### Finding the biaxial strain in the (0001) plane at which FeNi2SbO6 (R3) reaches a given strain normal to the plane

The question was which biaxial strain in the (0001) plane gave FeNi2SbO6 (R3) a strain normal to the plane of -1.585 %, within 0.200 %. It was answered with calculations using PET-OMat-S in UPET. Calculations could be carried out only at -2, -1, +1 and +2 %.

The first run, at -2 %, gave 1.823 %.

At this point the result was too high. It is known that a crystal that is stretched in a plane usually gets thinner across it. The search therefore moved to +1 %, which gave -0.825 %.

The last two runs, joined by a straight line, pointed to about +1.9 %. At +2 %, the closest available setting, the result was -1.665 %.

This value was accepted as within the tolerance, which ended the search.